This search covers 14 films with (010) faces. The target is a density of states near the Fermi level of 0.600 states/eV per atom, within 0.030 states/eV per atom. r2SCAN calculations in the unnamed plane-wave code are run for one candidate at a time. Earlier calculations give the mean nearest-neighbour distance for every candidate. The following table lists them.

\begin{tabular}{lrrr}
\hline
candidate & crystal structure & film & mean nearest-neighbour distance (Å) \\
\hline
FeNiB2(010) & – & 9 Å, Fe at the surface & 1.9174 \\
MoAs2(010) & C2/m & 4.9 Å & 2.5553 \\
W2Si3Ge(010) & Amm2 & 6.9 Å & 2.5201 \\
TaNb(010) & Cmmm & 9.3 Å & 2.7716 \\
HfVSi4(010) & Amm2 & 3.6 Å & 2.4119 \\
Pd2SiGe(010) & Pmc2\_1 & 6.2 Å & 2.4362 \\
TiSi(010) & Pnma & 10.9 Å & 2.4514 \\
NiPtSi2(010) & Pmc2\_1 & 17.2 Å & 2.3149 \\
CoNiSi2(010) & Pmc2\_1 & 23.0 Å & 2.2457 \\
TiIrO4(010) & Cmmm & 12.9 Å & 1.9360 \\
Co2CuAuSi4(010) & – & 11 Å, Au at the surface & 2.2968 \\
CuSn4(010) & Ccce & 6.0 Å & 2.7270 \\
TiMo(010) & Cmmm & 11.7 Å & 2.6637 \\
CoNiSiGe(010) & Pmc2\_1 & 5.8 Å & 2.2286 \\
\hline
\end{tabular}

For films with (010) faces, earlier results link the mean nearest-neighbour distance and the density of states near the Fermi level. Where the mean nearest-neighbour distance is larger, the density of states near the Fermi level is mostly higher. This guides the selection.

1. The first candidate is CoNiSiGe(010). Its density of states near the Fermi level comes out as 0.363 states/eV per atom.
2. Too low, so we move to a larger mean nearest-neighbour distance. The candidate is Pd2SiGe(010), at 2.4362 Å. The calculation yields 0.454 states/eV per atom.
3. From a linear estimate through the last two points, the target lies at a mean nearest-neighbour distance of about 2.7693 Å. TaNb(010), at 2.7716 Å, comes closest and returns 1.268 states/eV per atom.
4. The target is estimated at a mean nearest-neighbour distance of about 2.4964 Å by a straight line through the last two points, and W2Si3Ge(010), with 2.5201 Å, is the closest remaining choice. It gives 0.574 states/eV per atom.

This crystal meets the requirement. The search ends after four runs.